# Determination of the pressure that yields a target lattice parameter b in Sb2O5 (P2_1/c)

The aim is to identify the pressure for which Sb2O5 (P2_1/c) exhibits a lattice parameter b of 4.80 Å within 0.01 Å. The calculations employ r2SCAN as implemented in the unnamed code. The set of settings at which runs were possible comprises 0, 2.5, 5 and 10 GPa and no others.

We begin at 5 GPa, which gives 4.82 Å.

The value obtained so far is too high. Since pressure usually shortens the lattice parameters, the next run used 10 GPa, which gave 4.80 Å. The value thus meets the target of 4.80 Å within the stated tolerance, and the search ends here after two runs.